Problem: find the share of Zn replaced by Be for which the mean nearest-neighbour distance of ZnTe (zinc blende) is 2.4767 Å, within 0.0100 Å. Method: calculations with SevenNet-0+D3(BJ), carried out in SevenNet. Calculations can only be carried out at the following settings: 0, 25, 50, 75 and 100 %.

The search begins with a run at 100 %, which gives 2.4198 Å.

Next comes 50 %, which gives 2.4788 Å. It is chosen because the first run, made at the extreme setting, gave a value that was too low, so only settings on the opposite side are left to try.

This meets the target of 2.4767 Å within the tolerance, and the search ends.

For exactly 2.4767 Å, interpolation between the runs gives a setting of about 51.8 %.